Choosing the strain along [0001] under uniaxial stress to tune the band gap of ZnBeS2 (P3m1)

We searched for the strain along [0001] under uniaxial stress that brings the band gap of ZnBeS2 (P3m1) to 2.990 eV within 0.010 eV, using PBEsol in Quantum ESPRESSO 7.5. No setting other than -2, -1, 0, +1 and +2 % can be run.

A first calculation at 0 % yields 2.942 eV.
The value is too low. With only one point, the direction is unclear, so we try +1 %, which gives 2.892 eV.
A linear estimate from the last two runs puts the target at about -1.0 %, so we run the closest setting, -1 %, and get 2.987 eV.
That is within tolerance, so no further run is needed. The search took three runs.